This section searches for the strain along [100] under uniaxial stress at which InCd3 (Immm) has a density of 8.329 g/cm³, within 0.005 g/cm³. The runs use PBEsol in VASP 6.6.1. Results are available for -1.6, -0.8, 0, +0.8 and +1.6 %, and nowhere in between.

The search opens with a run at −0.8 %, which gives 8.346 g/cm³. It is known that stretching a crystal usually lowers its density. With the current value too high, the next setting is +0.8 %, and it gives 8.292 g/cm³. The last two runs, joined by a straight line, point to about −0.30 %. The nearest setting available is 0 %, and it gives 8.319 g/cm³. Although the target of 8.329 g/cm³ lies between the results for −0.8 % and 0 %, no available setting reaches it within the tolerance. These two settings are neighbours. The closest result belongs to 0 %, at 8.319 g/cm³, and interpolating linearly gives about −0.30 % for the target.